## Crystals of four elements: locating a crystal with a chosen minimum direct gap

We look among 13 crystals of four elements for one with a minimum direct gap of 1.885 eV, within 0.100 eV. The minimum direct gap is calculated for one candidate at a time, with N12 in VASP.

The formation energy of the candidates, from earlier calculations, is listed below.

| candidate | formation energy (eV/atom) |
|---|---|
| AlGaAu2O4 (R-3m) | −1.51 |
| TiCdCu2Te4 (I-42m) | −0.23 |
| AlAgSiS4 (I-4) | −0.65 |
| Zr2SiGeO8 (I-4) | −2.86 |
| AlGaInAs3 (P3m1) | −0.25 |
| AlGaInN3 (P3m1) | −0.40 |
| LiCu2SbS4 (I-42m) | −0.40 |
| Zn2Sn2As3P (C2) | −0.16 |
| TiZn2PbO6 (R3) | −1.67 |
| CdSnPbS3 (P3m1) | −0.38 |
| TiZn2GeO6 (R3) | −1.96 |
| AlCd2AuSe4 (I-42m) | −0.45 |
| ZrTiZn2O6 (R3) | −2.44 |

In earlier results for crystals of four elements, a smaller minimum direct gap mostly comes with a higher formation energy. Candidates are chosen with this in mind. The first candidate is Zr2SiGeO8. Its minimum direct gap comes out at 4.427 eV. This is too high, so a crystal with a higher formation energy is next: TiZn2PbO6, with −1.67 eV/atom. It gives 1.928 eV. The tolerance is met. The search is complete after two runs.